Sought here is the pressure at which NaCl (rock salt) attains a volume per atom of 25.1 Å³, within 0.3 Å³, as calculated with PBE in the unnamed plane-wave code. Runs are restricted to -2, -1, 0, 0.3, 0.7, 1.5, 3, 5, 7.5 and 10 GPa, and no intermediate settings can be computed.

Starting at 7.5 GPa, the calculation yields 18.9 Å³.

So far the value is too low. Since pressure lowers the volume per atom, the next setting lies on the side that corrects this, and 0.3 GPa gives 22.8 Å³.

From a linear estimate through the last two runs, the target lies at about -3.95 GPa. The closest setting, -2 GPa, gives 25.7 Å³.

The results at -2 GPa and 0.3 GPa lie on either side of the target. The run at 0 GPa in between yields 23.1 Å³.

With the target bracketed by -2 GPa and 0 GPa, the run at -1 GPa follows, giving 24.2 Å³.

No setting reaches the target. The results for the neighbouring settings -2 GPa and -1 GPa lie on either side of 25.1 Å³, but neither is within the tolerance. Closest is -2 GPa, at 25.7 Å³. A straight line between the two results crosses 25.1 Å³ at about -1.60 GPa.